The task is to find the biaxial strain in the (001) plane at which FePt3 (P4/mmm) has a density of 18.632 g/cm³, within 0.010 g/cm³. The calculations are carried out with MEAM in LAMMPS. Calculations are possible at 0, +0.75, +1.5 and +2.25 %, but not at any setting in between.

At 0 %, the first calculation gives 18.743 g/cm³. Our value is too high. It is known that stretching a crystal usually lowers its density, so the search continues with +1.5 %. This gives 18.593 g/cm³. Between 0 % and +1.5 % lies the target, so we run at +0.75 % and get 18.663 g/cm³. Although 18.632 g/cm³ falls between the results for +0.75 % and +1.5 %, neither is close enough, and there is no setting between them to try. We therefore report +0.75 %, at 18.663 g/cm³, as the closest. Interpolating linearly between the two suggests the target would be reached at about +1.08 %.